We search among 11 crystals of space group Cm that contain sulfur for a crystal with a formation energy of -0.49 eV/atom, within 0.01 eV/atom. We calculate the formation energy for one candidate at a time with PBE+D3(BJ) in SIESTA. For every candidate, the mean atomic mass is already known and appears in the table below.

\begin{tabular}{lr}
\hline
candidate & mean atomic mass (u) \\
\hline
Al3In3Se4S2 & 67.12 \\
Mg6Te3Se2S & 59.89 \\
BiSb3Te5S & 124.43 \\
GeSnSe3S & 76.72 \\
Cd6Te3Se2S & 103.94 \\
Ga2In4Se5S & 85.47 \\
Si2SeS3 & 38.55 \\
GaIn2Se2S & 81.56 \\
Si2Se3S & 54.19 \\
Ga8TeSe6S & 74.45 \\
Sn3Se2S4 & 71.37 \\
\hline
\end{tabular}

For crystals of space group Cm that contain sulfur, a higher mean atomic mass mostly goes with a higher formation energy in earlier results. We use this trend to choose the next candidate. GeSnSe3S comes first, with a calculated formation energy of -0.32 eV/atom. The value exceeds the target. We therefore choose Mg6Te3Se2S, whose mean atomic mass is lower at 59.89 u, and obtain -1.04 eV/atom. A linear estimate from the last two results places the target near a mean atomic mass of 72.75 u. The nearest remaining candidate, Sn3Se2S4 with 71.37 u, yields -0.49 eV/atom. Sn3Se2S4 gives -0.49 eV/atom, within the tolerance, so the search stops here after three runs.